**Matching a prescribed density of states near the Fermi level within crystals of three elements**

Which of 8 crystals of three elements has a density of states near the Fermi level of 0.47 states/eV per atom, to within 0.01 states/eV per atom? The density of states near the Fermi level is obtained candidate by candidate from LDA calculations in the unnamed plane-wave code. The crystal structures were relaxed beforehand with r2SCAN.

The table below lists the candidates together with their known mean atomic mass.

```
candidate  structure  mean atomic mass (u)
ZnCuO2           R3m                  40.2
Nb2CN         P4/mmm                  53.0
Ta3NbSi4        Pmmm                  93.5
RbFeCl3     P6_3/mmc                  49.5
Ta3VSi4         Pmmm                  88.3
Cu5AgSn2        Pmm2                  82.9
ZrTa3Si4        Pmmm                  93.3
TiVGe4          F222                  64.9
```

In earlier work on crystals of three elements, crystals with a higher mean atomic mass were mostly found to have a lower density of states near the Fermi level. The search uses this tendency to select candidates.

The initial calculation, for ZrTa3Si4, yields 0.39 states/eV per atom. A result below the target calls for a crystal with a lower mean atomic mass. The next candidate, Ta3VSi4 (88.3 u), gives 0.47 states/eV per atom. The result matches the target of 0.47 states/eV per atom within the tolerance, so this is the crystal that was looked for.